I ran PBE in VASP to find the pressure at which Co2NiSi6 (Immm) reaches a lattice parameter a of 3.71 Å. The tolerance was 0.01 Å. At the moment the only settings I can compute are 0, 5, 10, 15 and 20 GPa.

I started at 0 GPa. That gives 3.80 Å. The current value is too high. The relevant fact here is that pressure usually shortens the lattice parameters. Following it, the next setting is 10 GPa. That run gives 3.73 Å.

From the last two runs, a linear estimate gives about 12.9 GPa. The closest available choice is 15 GPa. The result there is 3.71 Å. This is close enough to 3.71 Å. The search ends after three runs.

This table gives each run in the order I made it.

| pressure (GPa) | a (Å) |
|---|---|
| 0 | 3.80 |
| 10 | 3.73 |
| 15 | 3.71 |